The aim was to identify the thickness of a film with (001) faces at which TiNiSi (Pnma) has a density of states near the Fermi level of 1.18 states/eV per atom, within 0.02 states/eV per atom. To this end, PBEsol calculations were carried out with VASP 6.6.1. No runs are possible at settings other than 3.5, 7, 10.4 and 13.9 Å.

At 7 Å, a value of 1.04 states/eV per atom was obtained. The first result is below the target, so a second point at 13.9 Å was calculated to find the direction of change. A value of 0.70 states/eV per atom was obtained. As the last step had been taken in the wrong direction, the setting was changed to 3.5 Å on the opposite side, where 1.18 states/eV per atom was obtained. This result agrees with the target within the tolerance, so that no further runs were required.